Which of the films that contain carbon has the wanted work function

The task is to find, among 14 films that contain carbon, one with a work function of 3.232 eV within 0.070 eV. Each candidate is calculated in turn with PBEsol in VASP. The mean nearest-neighbour distance of each candidate is known from earlier calculations:

| candidate | crystal structure | film | mean nearest-neighbour distance (Å) |
|---|---|---|---|
| ZrNb2CN2(010) | Immm | 6.7 Å | 2.16 |
| Si3C(11-20) | R3m | 6.6 Å | 1.98 |
| NbSiC2(11-20) | R3m | 4.8 Å | 1.89 |
| ZrTiCN(110) | P4/mmm | 11.2 Å | 2.15 |
| TaNb2CN2(010) | Imm2 | 4.4 Å | 2.12 |
| Co2C(100) | Pnnm | 6.4 Å | 1.85 |
| V2CO(11-20) | R-3m | 7.3 Å | 1.97 |
| HfNb2CN2(001) | Immm | 9.4 Å | 2.14 |
| TiNbCN(11-20) | R3m | 6.1 Å | 2.04 |
| ZrAlC2(110) | P4/mmm | 4.6 Å | 2.15 |
| NbVC2(11-20) | P-6m2 | 4.5 Å | 1.87 |
| Ti4CN(100) | I-4m2 | 8.3 Å | 2.03 |
| ZrC(001) | – | 9 Å, Zr at the surface | 2.29 |
| PrNi2B2C(100) | I4/mmm | 3.6 Å | 1.80 |

Since earlier results for films that contain carbon mostly pair a larger mean nearest-neighbour distance with a smaller work function, this trend directs the search.

First comes ZrNb2CN2(010). Its work function is 2.974 eV.

Since the value is too low, the search moves to a smaller mean nearest-neighbour distance. The choice is TaNb2CN2(010) (2.12 Å), which gives 3.311 eV.

By a linear estimate from the last two results, the target lies at a mean nearest-neighbour distance near 2.13 Å. Closest among the rest is HfNb2CN2(001), at 2.14 Å, which gives 3.228 eV.

The search therefore ends here, after three runs, with the crystal that reaches 3.232 eV.